At which pressure does the mean nearest-neighbour distance of PtSn (NiAs type) come to 2.7208 Å, within 0.0010 Å? I answered this with PBEsol calculations in VASP. Runs can be done at 0, 2, 4 and 6 GPa and at no other setting.

The first run, at 0 GPa, gave 2.7315 Å.

The current value is too high. Pressure usually brings the atoms closer together, so I chose 2 GPa as the next setting. It gave 2.7212 Å. Since this lies within the tolerance, no further runs were needed. The search took two runs in total.